The task is to find, among 10 single layers, one with an ionisation energy within 0.100 eV of 4.735 eV. Each candidate requires a separate HSE06@PBE calculation in GPAW. Structures: relaxed with LDA prior to these calculations. Values of band gap for the candidates, from earlier calculations:

| candidate | band gap (eV) |
|---|---|
| SnSb2Te4 | 0.7 |
| Sb2Te2S | 1.0 |
| SnTe | 0.8 |
| PbS | 2.1 |
| ZrSeS | 1.4 |
| ZnCd3I8 | 3.2 |
| ZrS2 | 2.1 |
| BiSb3Se6 | 1.0 |
| WMo3Se2S6 | 2.4 |
| Sn8Te3Se4S | 0.8 |

Among single layers, a larger band gap has in earlier results mostly gone with a higher ionisation energy. The choice of candidates follows this rule.

ZrSeS is calculated first. Its ionisation energy is 6.137 eV.

Too high. Next: SnSb2Te4, with a smaller band gap (0.7 eV). Result: 4.699 eV.

The tolerance is met, and this crystal is the one looked for. The search took two runs.